Among 10 crystals of space group P4/mmm, I looked for one with a volume per atom of 19.6 Å³, within 0.6 Å³, calculating the volume per atom with PBE in the unnamed plane-wave code for one candidate at a time. The known values of mean atomic mass for the candidates are these:

```
candidate  mean atomic mass (u)
Sc3Te2                    78.01
LaTl3H6                   75.81
Zn2Si2N                   40.19
Te                       127.60
Cd                       112.41
Mg3ZrN                    35.63
CsNiSn                   103.44
In2SbSe3                  98.05
GaSn4S3                   80.09
Be2NiH                    19.43
```

Among crystals of space group P4/mmm, a higher mean atomic mass has mostly gone together with a larger volume per atom in earlier results, and this guided the search.

Starting with Be2NiH, I obtained a volume per atom of 8.2 Å³. As the value was too low, I moved to Zn2Si2N, whose mean atomic mass of 40.19 u is higher. It gave 19.5 Å³. That result identifies the crystal I was looking for, and no further candidates were examined.